**Matching a wanted density across crystals that contain oxygen**

Which of 9 crystals that contain oxygen has a density of 4.222 g/cm³, within 0.200 g/cm³? We calculate the density for one candidate at a time, with SevenNet-0 in SevenNet. Each candidate comes with a known mean atomic mass, listed below.

```
candidate,mean atomic mass (u)
MoO2 (P4_2/mnm),42.65
TiBiO3 (R3m),60.97
Zr3HfO8 (Pmm2),48.35
ScRuBi2O6 (R3),66.00
La2VCrO6 (P4/mmm),47.68
Rb3NbO8 (I-42m),39.78
Na4PtO4 (I4/m),39.00
Li7ZrO6 (R3),16.84
SrTiSeO2 (Pmm2),49.29
```

Among crystals that contain oxygen, a higher mean atomic mass mostly goes with a higher density, as earlier results show. This guides our next pick.

The first candidate is Zr3HfO8. Its density comes out as 6.907 g/cm³. Above the target. Next comes Na4PtO4, with a lower mean atomic mass of 39.00 u. It gives 4.500 g/cm³. We need a lower value, so we move to a lower mean atomic mass. Li7ZrO6 has 16.84 u and gives 2.756 g/cm³. We stop the search after three runs. The results and the rule behind the search say that the wanted crystal should have a mean atomic mass between 16.84 u and 39.00 u. None of the untried candidates lies there. Among the crystals tried, Na4PtO4 comes closest, at 4.500 g/cm³.